At which pressure does the density of Al2O3 (R-3c) come to 4.004 g/cm³, within 0.006 g/cm³? This is determined below with PBEsol in VASP. The settings considered here are restricted to 0, 2, 4 and 8 GPa.

A first calculation at 0 GPa gives 3.954 g/cm³. It is known that pressure raises the density. With the current value too low, the calculation was therefore repeated at 2 GPa, which yielded 3.986 g/cm³.

A straight line through the last two runs reaches the target at about 3.1 GPa. The nearest available setting, 4 GPa, gives 4.017 g/cm³. Between the neighbouring settings 2 GPa and 4 GPa, the computed values pass the target of 4.004 g/cm³, but neither is within the tolerance. The smallest deviation is found for 4 GPa, at 4.017 g/cm³. Interpolating linearly between the two gives an estimate of about 3.2 GPa for the target.